Target band gap for CdPbSeS (R3m): scan of pressure

At which pressure does the band gap of CdPbSeS (R3m) reach 0.581 eV within 0.006 eV? Determined by calculations with revPBE+D3(BJ) in Quantum ESPRESSO. Calculations can be run at 0, 1, 2 and 4 GPa and at no other settings.

Starting at 0 GPa, the result is 0.645 eV. The first run used the extreme setting, and its value was too high, so only settings on one side remain. Next is 2 GPa, giving 0.581 eV. That matches 0.581 eV within tolerance, and the search stops here, after two runs.